Calculations at the HSE06 level in VASP were used to locate the biaxial strain in its plane at which MgCdCl4 (single layer) attains a minimum direct gap of 5.58 eV, to within 0.01 eV. Prior to these calculations, all structures were relaxed with PBE. Runs can be carried out only at 0, +0.8, +1.6 and +3.2 %, with no intermediate settings.

Starting at 0 %, we obtain 5.66 eV. With the first run placed at one end of the range of settings and its result too high, all remaining candidates lie on a single side. Among them, +0.8 % comes next, and it gives 5.62 eV.

A straight line through the last two runs reaches the target at about +1.60 %. The nearest available setting is +1.6 %, which gives 5.58 eV. Since this is within the tolerance, the search is complete after three runs.

The table below lists all of the runs described above, in the order in which they were carried out.

| strain (%) | minimum direct gap (eV) |
|---|---|
| 0 | 5.66 |
| 0.8 | 5.62 |
| 1.6 | 5.58 |